Which of the crystals that contain antimony has the bulk modulus we want?

There are 14 crystals that contain antimony to choose from, and the target is a bulk modulus of 48.2 GPa, within 4.0 GPa. Each candidate gets its own PBEsol calculation in the unnamed plane-wave code. Earlier calculations already give the volume per atom of each candidate, as the table shows.

\begin{tabular}{lr}
\hline
candidate & volume per atom (Å³) \\
\hline
InCuAuSb (P3m1) & 20.3 \\
Al3SbAsP (P3m1) & 24.0 \\
In2Au2SnSb (P-4m2) & 24.4 \\
Ga4Bi3Sb (I4mm) & 25.3 \\
NaMgSb (P4/nmm) & 27.0 \\
MnPtSb (half-Heusler) & 19.3 \\
InAlSb2 (R3m) & 31.8 \\
Bi3Sb (Pm) & 33.5 \\
AlGa2InBiSbAs2 (Pm) & 27.7 \\
Sc3Sb2S (P-3m1) & 21.8 \\
Cd2SbCl (R3m) & 32.3 \\
BSbO4 (I4\_1/amd) & 9.1 \\
ZnSnSbP (I2\_12\_12\_1) & 26.4 \\
GaB2SbAs2 (P3m1) & 17.9 \\
\hline
\end{tabular}

A useful pattern holds for crystals that contain antimony in earlier results: a larger volume per atom mostly comes with a lower bulk modulus.

1. First up is Al3SbAsP, with a result of 67.8 GPa.
2. Above the target, then. Next in line is ZnSnSbP, chosen for its larger volume per atom of 26.4 Å³, and it gives 57.5 GPa.
3. Going by a straight line through the last two results, the target should sit at a volume per atom of about 28.6 Å³. Next comes AlGa2InBiSbAs2 (27.7 Å³), giving 53.7 GPa.
4. Too high, then. Next is Cd2SbCl, whose volume per atom of 32.3 Å³ is larger, and it yields 28.4 GPa.
5. Below the target, then. Next in line is InAlSb2, chosen for its smaller volume per atom of 31.8 Å³, and it gives 47.8 GPa.

This is the crystal the search was looking for, found after five runs.